The aim was to find the share of Te replaced by Se at which the volume per atom of MgZnTe2 (P3m1) came to 24.2 Å³, within 0.3 Å³. The runs used PBEsol in VASP 6.6.1. Only a fixed set of settings was available for the simulations: 0, 16.7, 66.7, 83.3 and 100 %.

The initial run was made at 0 % and gave 30.6 Å³. An extreme setting opened the search and produced a value above the target. The next step therefore went the only way left, to 66.7 %, where the result was 26.2 Å³. Fitting a straight line to the last two runs gave an estimate of about 97 %. The closest available setting was 100 %, and it yielded 24.3 Å³. The value was within the tolerance of the target, which ended the search after three runs.